Target: substitution energy of 3.152 eV, tolerance 0.200 eV, among 11 tin-doped crystals. Substitution energy is computed per candidate, using PBE in VASP.

Earlier calculations supply change in volume per atom for all candidates, listed below.

```
candidate,crystal structure,defect,change in volume (%)
AlBi3O6,R3,"Sn-doped, cell of 30 atoms",-3.022
GaInAsP,R3m,"Sn-doped, cell of 32 atoms",2.316
GaAlN2,R3m,"Sn-doped, cell of 28 atoms",3.151
GaInO3,R32,"Sn-doped, cell of 40 atoms",0.938
AlGa2SbP2,P3m1,"Sn-doped, cell of 24 atoms",2.562
LaSc2AlO6,R3,"Sn-doped, cell of 40 atoms",2.957
InN,zinc blende,"Sn-doped, cell of 32 atoms",0.268
Al2GaN3,R3,"Sn-doped, cell of 48 atoms",2.029
NaBiH6,R-3,"Sn-doped, cell of 32 atoms",-5.262
Al10WMo,P312,"Sn-doped, cell of 36 atoms",1.471
TaNbO5,Cm,"Sn-doped, cell of 28 atoms",0.738
```

For tin-doped crystals, a larger change in volume per atom has mostly gone with a higher substitution energy in earlier results. That trend steers the selection.

1. First candidate: Sn-doped AlGa2SbP2. Substitution energy: 1.505 eV.
2. Result too low. Next candidate Sn-doped GaAlN2, change in volume per atom 3.151 %, larger than before. Result 3.216 eV.

3.216 eV for Sn-doped GaAlN2 is within tolerance. Two runs in all.